We search among 10 point defects in crystals that contain arsenic for one with a change in volume per atom of -1.342 % within 0.200 %, computing one candidate at a time with GFN1-xTB in tblite 0.8.0.

For each candidate, the distance to the site's neighbours is known from earlier calculations. The table lists these values.

```
candidate    crystal structure                      defect  mean distance to neighbours (Å)
GaAlAs2                  P-4m2  Cd-doped, cell of 32 atoms                            2.679
Ga3AsP2                     Cm                    16.7% Hg                            2.660
Ga3InAs4                  Amm2  Zn-doped, cell of 32 atoms                            2.507
Al3AsP2                     Cm                       25% S                            2.394
AlGa2As2P                 Imm2  Se-doped, cell of 30 atoms                            2.565
Al3As2P                   P3m1  Ge-doped, cell of 24 atoms                            2.588
Al2Ga2As3P               P-4m2   C-doped, cell of 32 atoms                            2.073
Al3Ga3As4P2               P3m1  Si-doped, cell of 36 atoms                            2.327
InAs               zinc blende  Si-doped, cell of 32 atoms                            2.314
Al5GaAs6                  P3m1  In-doped, cell of 48 atoms                            2.634
```

Earlier results for point defects in crystals that contain arsenic show that those with a larger distance to the site's neighbours mostly have a larger change in volume per atom. This guides the choice of the next candidate.

We begin with Ga3AsP2 with 16.7% Hg and find 3.602 %.

The result lies above the target. We move to a smaller distance to the site's neighbours and choose C-doped Al2Ga2As3P (2.073 Å), which yields -2.890 %.

The result lies below the target. We move to a larger distance to the site's neighbours and choose Si-doped InAs (2.314 Å), which yields -1.306 %.

With its value inside the tolerance around the target of -1.342 %, this crystal completes the search after three runs.